Finding a crystal with a chosen band gap among crystals that contain aluminium

Which of 14 crystals that contain aluminium has a band gap of 3.92 eV, within 0.20 eV? I calculate the band gap candidate by candidate with PBE0@PBE in GPAW 26.7.0. Before these calculations, I had relaxed the crystal structures with PBE.

Known beforehand is the mean atomic mass of each candidate, as listed here:

```
candidate    structure  mean atomic mass (u)
Al2Ga3BP6           Cm                  38.3
SrZrAl2O6         Imm2                  32.9
Al2GaInP4           Pm                  45.3
Al3GaO6             R3                  24.7
Y4AlInN6          Pmmn                  48.5
YAlO3           I4/mcm                  32.8
AlGaInP3          Imm2                  50.7
Al2Ga3InAs6         Cm                  69.0
InAlN2              Cm                  42.5
Al2Se3              Cc                  58.2
YAl2GaO6            R3                  30.9
AlIn2N3          I-4m2                  49.8
Al3GaP4          P-43m                  34.3
Al12Sb3As8P         Cm                  55.0
```

I guide the choice by a trend seen in earlier results for crystals that contain aluminium: those with a higher mean atomic mass mostly have a smaller band gap. For the first candidate, SrZrAl2O6, the result is 6.19 eV. The value is above the target. I move to Y4AlInN6, whose mean atomic mass is higher (48.5 u), and obtain 2.75 eV. The linear estimate points to a mean atomic mass of about 43.2 u. I take InAlN2, whose mean atomic mass of 42.5 u is nearest among the remaining ones, and get 2.76 eV. With the result below the target, I go to a lower mean atomic mass and calculate Al3GaP4 (34.3 u). It gives 2.96 eV. I stopped the search after four runs. The results and the search rule point to a mean atomic mass between 32.9 u and 34.3 u for a crystal with a value near 3.92 eV, yet no candidate I have not yet computed lies in this interval. Of the crystals computed, Al3GaP4 came closest, with 2.96 eV.